Aim of these runs: find the biaxial strain in the (10-10) plane at which the volume per atom of WN (wurtzite) comes to 11.65 Å³ within 0.02 Å³. Method: PBEsol, program: VASP 6.6.1. My calculations are restricted to -2.4, -1.2, 0, +1.2 and +2.4 %, so the answer has to come from those runs.

The first setting I try is 0 %. Result: 11.59 Å³.

The last result is too low, and stretching a crystal usually gives it more volume. I therefore chose +1.2 % as the next setting. Result: 11.70 Å³. Neither 0 % nor +1.2 % gets within the tolerance of the target, although 11.65 Å³ lies between their results and no setting lies between them. I record +1.2 % as closest, at 11.70 Å³. By linear interpolation, 11.65 Å³ would be reached at about +0.7 %.